The aim of this search is to find which of 10 crystals of space group I-4 has a band gap of 0.987 eV, within 0.100 eV. The band gap is calculated for one candidate at a time with LDA (VWN) in FLEUR MaX-R8.1. The structures used here were relaxed beforehand with r2SCAN.

For all candidates the mean atomic mass is available in advance. The values are as follows.

| candidate | mean atomic mass (u) |
|---|---|
| AlTlCdTe4 | 122.0 |
| GaInCdSe4 | 87.5 |
| Al5AsP4 | 33.4 |
| CaGa2Se4 | 70.8 |
| NaLaHfSnO6 | 55.5 |
| Cu2ZnSnSe4 | 78.4 |
| Ga2CdSe4 | 81.1 |
| YScV2O8 | 30.3 |
| Al2CuAuS4 | 55.3 |
| In2CuAuS4 | 77.3 |

Within crystals of space group I-4, earlier results suggest that the band gap is mostly smaller where the mean atomic mass is higher. The candidates are chosen with this in mind. The search started from Al5AsP4, for which the calculated band gap is 1.428 eV. The result lies above the target. Accordingly, Al2CuAuS4 was selected, whose mean atomic mass of 55.3 u is higher. Its calculation yielded 1.144 eV. A linear estimate from the last two results suggests a mean atomic mass of roughly 67.4 u. The closest remaining candidate is CaGa2Se4, with 70.8 u, whose calculation yielded 2.081 eV. Contrary to the guiding tendency, CaGa2Se4 led away from the target, which suggests that factors other than mean atomic mass play a part. Further candidates are examined below. Since the value exceeds the target, the next candidate was chosen with a higher mean atomic mass. This is Ga2CdSe4, at 81.1 u, and the result was 1.234 eV. The last two results, taken on a straight line, point to a mean atomic mass of approximately 84.1 u. This is best matched among the remaining crystals by GaInCdSe4, with 87.5 u. The result was 0.987 eV. This crystal is therefore the one sought, and the search is concluded after five runs.